# Target lattice parameter b of Zr3HfO8 (Pmmm): determination of the pressure

The pressure is sought at which Zr3HfO8 (Pmmm) has a lattice parameter b of 5.0786 Å within 0.0030 Å. Each run is a PBE calculation in GPAW 26.7.0. Runs can be performed at 0, 3, 6 and 9 GPa and at no other setting.

The first run, at 0 GPa, gives 5.1003 Å. Because pressure usually shortens the lattice parameters, a value that is too high calls for a move to 3 GPa. That setting gives 5.0798 Å. The result is within the tolerance, so the search stops here, after two runs.